**Screening crystals that contain zinc for a target band gap**

A band gap of 1.923 eV, with a tolerance of 0.060 eV, is to be found among 9 crystals that contain zinc. Each candidate is calculated separately with HSE06@PBE in GPAW. Prior to these calculations, the geometries were relaxed using another method, r2SCAN.

For each candidate, the mean atomic mass is already available:

| candidate | mean atomic mass (u) |
|---|---|
| ZnCd3Se2S2 (P3m1) | 78.1 |
| MgZn2CdTe2Se2 (Cmm2) | 85.1 |
| MgZn5TeSe3S2 (Pm) | 65.0 |
| Zn2Cd2TeSe2S (P2) | 84.1 |
| Zn3HgSe4 (Cm) | 89.1 |
| Mg5ZnO6 (P2/m) | 23.6 |
| ZnGe2O3 (C2/m) | 43.1 |
| Zn5HgS6 (Pm) | 60.0 |
| Zn2Cd3HgS6 (Cm) | 71.7 |

The choice was guided by a trend seen in earlier results for crystals that contain zinc: a higher mean atomic mass mostly comes with a smaller band gap.

The search begins with ZnGe2O3. Its band gap comes out as 2.852 eV. Too high a value is obtained, so the search moves to a higher mean atomic mass. Zn5HgS6, at 60.0 u, gives 2.419 eV. The linear estimate based on the last two points gives a mean atomic mass of about 79.4 u. Among the candidates not yet calculated, ZnCd3Se2S2 is closest at 78.1 u. It gives 1.521 eV. Taking the last two results as a straight line, the target corresponds to a mean atomic mass of roughly 70.0 u. Zn2Cd3HgS6 (71.7 u) is the nearest remaining candidate, and 1.882 eV is obtained for it. This crystal meets the tolerance and is the one that was looked for.